Finding a match for a specified minimum direct gap among crystals of space group Pmm2

To find a crystal among 12 crystals of space group Pmm2 whose minimum direct gap equals 1.1 eV within 0.1 eV, we calculated the minimum direct gap candidate by candidate using HSE06 in VASP. The crystal structures used in these calculations had been relaxed beforehand with PBEsol.

Each candidate's mean atomic mass was known beforehand and is given in the table below.

```
candidate	mean atomic mass (u)
AlTlAsP	84
Al4Bi2SbP	85
HfTi2Pb3O9	69
AlGaIn2Sb4	102
Sr2TaBiO6	66
Sr2ZrPbO6	57
ZrSnPb2O6	72
Sr2NbBiO6	57
AlInAsP	62
BaSrTi2O6	42
AlGaIn2As4	78
AlGaAsP	51
```

Among crystals of space group Pmm2, earlier results indicate that a higher mean atomic mass is mostly accompanied by a smaller minimum direct gap. This relation was used to select the next candidate.

The initial calculation, for ZrSnPb2O6, gives 3.9 eV. This is above the target, so we turned to a crystal with a higher mean atomic mass, namely AlGaIn2Sb4 (102 u), which gives 0.9 eV. The value falls short of the target, and we therefore selected Al4Bi2SbP, whose mean atomic mass of 85 u is lower. Its calculation gives 0.9 eV. As the value lies below the target, the search continued with AlTlAsP, which has a lower mean atomic mass of 84 u and gives 0.8 eV. Against the rule of thumb, AlTlAsP yields a value further from the target, so the mean atomic mass alone cannot account for the trend. We continued with the candidates still left. As the value lies below the target, the search continued with AlGaIn2As4, which has a lower mean atomic mass of 78 u and gives 1.1 eV. This candidate is accordingly the crystal in question, which brought the search to an end.